Exercise: search 11 films that contain beryllium for an electron affinity of 3.563 eV. The tolerance is 0.100 eV. We calculate one candidate at a time with PBE in Quantum ESPRESSO.

We already know the band gap for every candidate from earlier calculations. They are collected in the following table.

```
candidate,crystal structure,film,band gap (eV)
MgBeO2(11-20),P3m1,7.6 Å,3.4
Be3Se2O(11-20),–,"11 Å, O at the surface",3.2
BeSiN2(110),I-42d,7.2 Å,2.3
CaBe2CS(11-20),P3m1,6.9 Å,2.0
BePdF6(11-20),R-3,12.0 Å,0.2
MgBe3O4(010),Cm,4.3 Å,3.6
BeGeAsP(11-20),R3m,3.8 Å,1.2
ZnBeSe2(110),I-42d,3.9 Å,3.1
BeO(100),P4_2/mnm,11.6 Å,5.7
ZnBeO2(110),I-42d,4.6 Å,2.7
BeCdHgTe3(11-20),P3m1,8.9 Å,1.2
```

Earlier results for films that contain beryllium show a trend. Those with a larger band gap mostly have a smaller electron affinity. We use this to guide the choice. We start with ZnBeSe2(110). The calculation gives 3.048 eV. We are below the target. We therefore move to a smaller band gap. The candidate BeSiN2(110) has 2.3 eV and gives 3.737 eV. A straight line through the last two results puts the target at a band gap of about 2.5 eV. Of the remaining crystals, ZnBeO2(110) comes nearest, with 2.7 eV. It gives 3.530 eV. This lies within the tolerance. The search therefore stops at this crystal.